# On the share of Mg replaced by Cd required for a given lattice parameter b in MgZnCu (Imma)

The question addressed here is what share of Mg replaced by Cd gives MgZnCu (Imma) a lattice parameter b of 5.1047 Å, allowing a deviation of 0.0005 Å. It is answered by calculations with PET-OMat-S in UPET. The setting may take the values 0, 8.33, 12.5 and 25 % and no others.

The first run, at 12.5 %, gives 5.0999 Å. The value is too low. To establish which way to move, a further run is made at 8.33 %, with the result 5.0979 Å. A linear estimate from the last two results places the target near 22.5 %, so the next run is made at 25 %, yielding 5.1045 Å. This result is close enough to the target, within the stated tolerance, and the search ends at this point.

The runs described above are listed below in the order in which they were carried out.

```json
[
  {"share replaced (%)": 12.5, "b (Å)": 5.0999},
  {"share replaced (%)": 8.33, "b (Å)": 5.0979},
  {"share replaced (%)": 25, "b (Å)": 5.1045}
]
```